The volume per atom of crystals that contain iron and the search for a target value

Among 14 crystals that contain iron, the aim was to find one with a volume per atom of 11.52 Å³, within 0.30 Å³. Each candidate was calculated separately with PBE in VASP. The known mean atomic mass of the candidates is listed in the next table.

```json
[
  {"candidate": "HoMn2Cd6Fe4", "structure": "Immm", "mean atomic mass (u)": 90},
  {"candidate": "AlFe2W", "structure": "I4/mmm", "mean atomic mass (u)": 81},
  {"candidate": "LuFeBi2O6", "structure": "R3", "mean atomic mass (u)": 74},
  {"candidate": "CaHfFe2O6", "structure": "R32", "mean atomic mass (u)": 43},
  {"candidate": "YCr2Fe10", "structure": "Immm", "mean atomic mass (u)": 58},
  {"candidate": "SmTmFe4Co13", "structure": "R3m", "mean atomic mass (u)": 69},
  {"candidate": "Y5GaFe2Co3", "structure": "Cmcm", "mean atomic mass (u)": 73},
  {"candidate": "Fe2NiB", "structure": "Pnma", "mean atomic mass (u)": 45},
  {"candidate": "Mn3GaFe3Ge", "structure": "P4mm", "mean atomic mass (u)": 59},
  {"candidate": "HoFe6Ge6", "structure": "Cmcm", "mean atomic mass (u)": 72},
  {"candidate": "MnFe2Pt9", "structure": "P4/mmm", "mean atomic mass (u)": 160},
  {"candidate": "Fe3Co3S8", "structure": "R-3m", "mean atomic mass (u)": 43},
  {"candidate": "CrFeNi2", "structure": "Pmmm", "mean atomic mass (u)": 56},
  {"candidate": "Er3FeSi3", "structure": "C2/m", "mean atomic mass (u)": 92}
]
```

For crystals that contain iron, earlier results had shown that a higher mean atomic mass mostly went with a larger volume per atom. The next candidate was chosen with this in mind.

First, MnFe2Pt9 was calculated, giving a volume per atom of 15.00 Å³. Since the result was above the target, I moved to a lower mean atomic mass and took Er3FeSi3 (92 u). This gave 19.14 Å³. The result for Er3FeSi3 did not follow the rule of thumb and moved away from the target. Other factors besides the mean atomic mass must have played a part, and the search went on. To bring the value down, a candidate with a lower mean atomic mass was needed. The choice was CaHfFe2O6, at 43 u, and its result was 10.66 Å³. The last two results, joined by a straight line, pointed to a mean atomic mass of about 48 u. The next candidate was therefore Fe2NiB, with 45 u, and it gave 9.69 Å³. For Fe2NiB, the result went the wrong way, against the rule of thumb. The mean atomic mass was therefore not the whole story, and the search continued. Because the result was too low, the search turned to a higher mean atomic mass. Mn3GaFe3Ge, with a mean atomic mass of 59 u, gave 12.12 Å³. A linear estimate based on the last two results gave a mean atomic mass of about 56 u. The closest remaining candidate, CrFeNi2 at 56 u, gave 11.32 Å³. The result was within the tolerance, so this crystal was the one looked for.